At which biaxial strain in the (001) plane does the strain normal to the plane of ZnCd2Te2S (Imm2) come to 1.085 %, within 0.300 %? This is determined by calculations with PET-OMat-S+D3(BJ) in UPET. Calculations are restricted to the settings -2, -1, +1 and +2 %.

The initial calculation is made at +1 % and returns -1.435 %. Status: the value is too low. It is known that a crystal that is stretched in a plane usually gets thinner across it. Setting -1 % lies on the side this indicates, and its result is 1.291 %. The search ends here, since the result is close enough to the target. Total: two runs.